## The pressure that brings Fe2Ni5Ir (I4/mmm) to the wanted mean nearest-neighbour distance

You want to know what pressure brings the mean nearest-neighbour distance of Fe2Ni5Ir (I4/mmm) to 2.497 Å, give or take 0.003 Å. I find out with SevenNet-0 in SevenNet. I can run the calculations at 0, 4, 8 and 16 GPa and at no other settings.

At 0 GPa, the first run comes out at 2.514 Å.

The value so far is too high. Since pressure usually brings the atoms closer together, I move to 4 GPa, which gives 2.497 Å.

This lies within the tolerance, so I stop the search.